In this section I look for the biaxial strain in the (0001) plane that brings the density of GaP (R-3m) to 3.671 g/cm³, within 0.010 g/cm³, with calculations done in GPAW at the PBE level. Only the settings 0, +1.2, +2.4 and +3.6 % were available for the runs.

A first run was made at 0 % and gave 3.904 g/cm³.

Physics gives a clear hint here: stretching a crystal usually lowers its density. With the value too high, the next setting to try was +1.2 %, and it produced 3.827 g/cm³.

According to a straight line through the last two points, the target lies at about +3.6 %. The nearest setting that can be used is +3.6 %, which gives 3.677 g/cm³.

That is within the tolerance, so this run concluded the search.